**Crystals of space group Cm: selection by effective hole mass**

Sought: a crystal, out of 8 crystals of space group Cm, whose effective hole mass is within 0.02 mₑ of 0.63 mₑ. Method: r2SCAN+D4. Program: the unnamed code. One candidate per run. Lattice parameters and atomic positions come from an earlier relaxation with r2SCAN.

The band gap of each candidate, known from earlier calculations, is listed below.

| candidate | band gap (eV) |
|---|---|
| MgZn4HgSe2S4 | 1.54 |
| CuAg2Se3C3N3 | 2.03 |
| Al5As4P | 1.80 |
| Ga5As4P | 1.21 |
| CuAg2Se2C3SN3 | 2.16 |
| Al4GaAs5 | 1.80 |
| Mg3Zn2HgSe2S4 | 1.79 |
| CuAg2SeC3S2N3 | 2.25 |

Trend for crystals of space group Cm from earlier results: larger band gap, mostly larger effective hole mass. The search follows this trend. The first candidate is Ga5As4P. Its effective hole mass comes out as 0.14 mₑ. Below target, so the next choice is CuAg2Se3C3N3, with a larger band gap of 2.03 eV. It yields 0.60 mₑ. A straight line through the last two results puts the target at a band gap of about 2.08 eV. Of the remaining candidates, CuAg2Se2C3SN3 comes nearest (2.16 eV). It gives 0.67 mₑ. The closest result was that of CuAg2Se3C3N3, 0.60 mₑ. By the computed values and the search rule, the wanted band gap lies between 2.03 eV and 2.16 eV. The list of untried candidates contains none in this range, and the search ends here without a match.